I want to know at which strain along [001] under uniaxial stress the density of Nb6CoCu (Pm-3) comes to 8.79 g/cm³, within 0.01 g/cm³. To find out, I run PBEsol calculations in VASP 6.6.1. The settings at which I am able to carry out runs are -1.6, -0.8, 0, +0.8 and +1.6 %.

My first run is at 0 %. The result is 8.84 g/cm³.
My result is too high at this point. Since stretching a crystal usually lowers its density, the next setting should be +0.8 %. It gives 8.80 g/cm³.
This is within the tolerance, so the search ends here.